At which thickness of a film with (010) faces does the band gap of CaAl2O4 (P2_1/m) reach 3.784 eV, within 0.010 eV? I answered this with PBEsol calculations in VASP 6.6.1. The only settings available for runs are 3.8, 5.7, 7.5 and 9.4 Å.

The first run, at 9.4 Å, gives 4.062 eV. The next run uses 7.5 Å and gives 4.022 eV. I chose it because the first run, made at the extreme setting, gave a result that was too high, so only settings on one side were left.

Still short of the target in the same direction. At 5.7 Å the result is 3.831 eV. Right direction, not far enough yet. Next is 3.8 Å, giving 3.791 eV. The target of 3.784 eV is met within the tolerance, and the search stops.

Here are all the runs described above, in the order I made them.

```
thickness (Å)  band gap (eV)
9.4                    4.062
7.5                    4.022
5.7                    3.831
3.8                    3.791
```